**Finding the biaxial strain in the (001) plane that gives TiCo (CsCl type) a target mean nearest-neighbour distance**

The aim of this search is to find the biaxial strain in the (001) plane at which the mean nearest-neighbour distance of TiCo (CsCl type) reaches 2.5481 Å, within 0.0008 Å. Each run is a PBEsol calculation in VASP. Only the settings -1.5, -0.75, 0, +0.75 and +1.5 % can be computed.

The starting point is 0 %, and the result there is 2.5433 Å. So far the value is too low. It is known that stretching a crystal usually moves its atoms apart, and this points to +0.75 % as the next setting. The run there returns 2.5483 Å. This value matches 2.5481 Å within the tolerance, which ends the search. From an interpolation between the calculated runs, the value of exactly 2.5481 Å corresponds to about +0.720 %.